### Locating a specified Young's modulus among crystals that contain oxygen

Target: a Young's modulus of 191.94 GPa, within 10.00 GPa, among 10 crystals that contain oxygen. Each candidate is calculated with MACE-MPA-0 in MACE, one after the other. Values of the volume per atom, known from earlier calculations, are available for every candidate:

| candidate | structure | volume per atom (Å³) |
|---|---|---|
| BaCa2PbO | P4/mmm | 27.43 |
| Mg3GeO4 | Cmmm | 10.82 |
| Ba2Sn3O8 | C2/m | 16.77 |
| Li16TaNbP8O | R3 | 15.97 |
| PbAs2O6 | P-31m | 13.33 |
| BiSbO4 | Cmmm | 14.74 |
| YAs3O8 | Cm | 11.55 |
| RbNiP3O9 | R3 | 15.66 |
| Si3GeO8 | C2/m | 8.49 |
| ZnSiO3 | Pnma | 8.60 |

Among crystals that contain oxygen, a larger volume per atom mostly goes with a lower Young's modulus, according to earlier results. This guides the choice of candidates. The search starts with Ba2Sn3O8, which gives 90.89 GPa. With the value too low, YAs3O8 follows, with a smaller volume per atom of 11.55 Å³. It yields 161.93 GPa. The last two results define a straight line that meets the target at a volume per atom of about 9.34 Å³. The nearest remaining candidate, ZnSiO3 at 8.60 Å³, yields 324.33 GPa. The linear estimate from the last two results is a volume per atom of about 11.00 Å³. The closest remaining candidate is Mg3GeO4, with 10.82 Å³. It gives 164.75 GPa. Result of the search: no match. Over four runs, the computed values together with the search rule have placed the expected volume per atom between 8.60 Å³ and 10.82 Å³, and no untried candidate is in that range. The closest value obtained is 164.75 GPa for Mg3GeO4.